### Matching a required density within crystals of space group R-3

For 13 crystals of space group R-3 I look for a density of 6.2 g/cm³, allowing 0.2 g/cm³. The density is calculated in UPET with PET-OMat-S, one candidate after another.

I list the candidates with their mean atomic mass, which is known in advance.

| candidate | mean atomic mass (u) |
|---|---|
| BaZrB2O6 | 34.62 |
| VAlO3 | 25.18 |
| Li8HfO6 | 22.00 |
| MnFeC2O6 | 23.08 |
| Ba2Zr2Ge3O12 | 45.63 |
| La2TeO6 | 55.71 |
| LaPb2BiO6 | 85.83 |
| AlNiO3 | 26.73 |
| MnCoC2O6 | 23.39 |
| ScInB2O6 | 27.74 |
| Li2NbBiS6 | 50.81 |
| FeCoO3 | 32.55 |
| AgBiO3 | 72.97 |

I choose candidates with the help of earlier results for crystals of space group R-3: in these, the mean atomic mass and the density mostly rise together, so a higher mean atomic mass points to a higher density.

A first calculation, for LaPb2BiO6, gives a density of 8.3 g/cm³.

That is too high, so I turn to a crystal with a lower mean atomic mass: La2TeO6, whose mean atomic mass is 55.71 u. It gives 6.1 g/cm³.

This crystal meets the target of 6.2 g/cm³, so the search ends here.